The aim is to find the strain along [001] under uniaxial stress for which MnCo2Pb (Heusler) has a transverse strain of 0.638 %, to within 0.060 %. Calculations with PBEsol, carried out in Quantum ESPRESSO 7.5, serve this purpose. For this purpose, computations are limited to the values -1.5, -0.75, +0.75 and +1.5 %.

A first calculation is carried out at +1.5 % and returns -0.590 %. It is known that a crystal that is stretched in one direction usually shrinks across it. As the value at this stage is too low, the search proceeds to +0.75 %, which gives -0.294 %. A linear estimate based on the last two results places the target near -1.61 %. The run is therefore made at -1.5 %, the closest available setting, and yields 0.603 %. The result is therefore close enough to the target of 0.638 %, and the search ends after three runs.